The target is a density of 2.733 g/cm³ ± 0.006 g/cm³ for Al2CS (R3m). The required biaxial strain in the (0001) plane is found from PBE runs in CP2K. Calculations are available only at -3, -2, -1 and 0 %.

A first calculation at 0 % yields 2.607 g/cm³. With the value too low, the next step follows from physics: stretching a crystal usually lowers its density. Hence -1 %, giving 2.649 g/cm³. From a straight line through the last two points, the target lies near -3.0 %. The run at -3 %, closest to it, yields 2.737 g/cm³. This is within tolerance, and the search ends.